## The strain along [0001] under uniaxial stress that brings Al2O3 (R3m) to a chosen band gap

This search looks for the strain along [0001] under uniaxial stress that gives Al2O3 (R3m) a band gap of 4.192 eV, within 0.003 eV. Each run is a calculation with PBE+D4 in CP2K. The calculations could be run only at -2.4, -1.2, 0, +1.2 and +2.4 %.

We start at 0 %. The result is 4.166 eV.

This falls short of the target. With only one run, the right direction is unknown. A second run at -1.2 % gives 4.182 eV.

A straight line through the last two runs reaches the target at about -1.9 %. The nearest available setting is -2.4 %, which gives 4.190 eV.

This result is close enough to the target of 4.192 eV. The search is over after three runs.

All of the calculations described so far appear below. They are listed in the order they were run.

```
strain (%)  band gap (eV)
0                   4.166
-1.2                4.182
-2.4                4.190
```